Biaxial strain in the (0001) plane as a handle on the in-plane stress of SiC (P6_3mc)

Using PET-OMAD-S in UPET 0.3.1, we vary the biaxial strain in the (0001) plane for SiC (P6_3mc) until its in-plane stress comes to 4.5 GPa, within 0.5 GPa. Only the settings -1, -0.5, +0.5 and +1 % are available for runs.

Our first run is at +0.5 %. It yields 2.8 GPa. Our value is too low. It is known that more stretching needs more tensile stress. Following that, we try +1 % and obtain 5.5 GPa. No setting meets the target of 4.5 GPa. The neighbouring settings +0.5 % and +1 % give results on either side of it, but neither falls within the tolerance. The closer one is +1 %, with 5.5 GPa. A straight line between the two results reaches the target at about +0.81 %.